Among 14 crystals that contain rubidium, which one has a Debye temperature close to 262.94 K? We accept anything within 7.00 K. Each run is a PBEsol calculation in Quantum ESPRESSO 7.5.

Each candidate comes with a known mean atomic mass. The table shows these values.

| candidate | mean atomic mass (u) |
|---|---|
| RbLaSe2 (R-3m) | 95.58 |
| RbSr2AsI2 (P-6m2) | 98.24 |
| Cs3RbBr4 (Pm-3m) | 100.48 |
| Cs3RbI4 (Pm-3m) | 123.97 |
| CsRbGe2I6 (Pm) | 112.50 |
| Rb4IF3 (Pm-3m) | 65.72 |
| RbH (rock salt) | 43.24 |
| RbNa3Br4 (Pm-3m) | 59.26 |
| RbI (CsCl type) | 106.18 |
| RbAgBr2 (P4/mmm) | 88.29 |
| RbAgCl2 (P4/mmm) | 66.06 |
| RbKF2 (P4/mmm) | 40.64 |
| RbYS2 (R-3m) | 59.62 |
| CsRbI2 (P4/mmm) | 118.04 |

Among crystals that contain rubidium, earlier results link the two properties. A higher mean atomic mass mostly comes with a lower Debye temperature. That guides the next choice.

1. Take RbNa3Br4 first. It gives 182.52 K.
2. We fell short. So we pick RbKF2, which has a lower mean atomic mass of 40.64 u. The result is 267.30 K.

That is close enough to the target. This crystal is the one, and it took two runs to find.